The question here is at which pressure the change in volume per atom of ZrO2 (fluorite) reaches −1.002 %, within 0.100 %. We answer it with PBEsol calculations in SIESTA. The available settings for this search are 2.5, 5, 7.5 and 10 GPa, so the answer has to be taken from these alone.

The initial setting is 5 GPa, and it gives −1.839 %.

Because the value lies below the target and the direction is not yet known, we add a run at 10 GPa. It yields −3.546 %.

Based on a linear estimate through the last two runs, the target should lie at about 2.5 GPa. At 2.5 GPa, the nearest available setting, the result is −0.974 %.

Since this matches the target of −1.002 % within the tolerance, no further runs are needed.